Finding the biaxial strain in the (001) plane that gives GeO2 (rutile) a wanted minimum direct gap

We want the minimum direct gap of GeO2 (rutile) to be 2.29 eV, within 0.01 eV, and vary the biaxial strain in the (001) plane to get there. The calculations use r2SCAN in GPAW. Possible runs are restricted to the settings -1, -0.5, 0, +0.5 and +1 %.

A first calculation at 0 % gives 2.34 eV. Too high. One run alone does not tell which way to move, so a second run follows at +1 %, giving 2.24 eV. From the last two results, a straight line meets the target at roughly +0.50 %. The run at +0.5 %, the closest available, gives 2.29 eV. That is close enough to the target 2.29 eV, and the search ends after three runs.

The table below lists all runs described above, in the order in which they were made.

| strain (%) | minimum direct gap (eV) |
|---|---|
| 0 | 2.34 |
| 1 | 2.24 |
| 0.5 | 2.29 |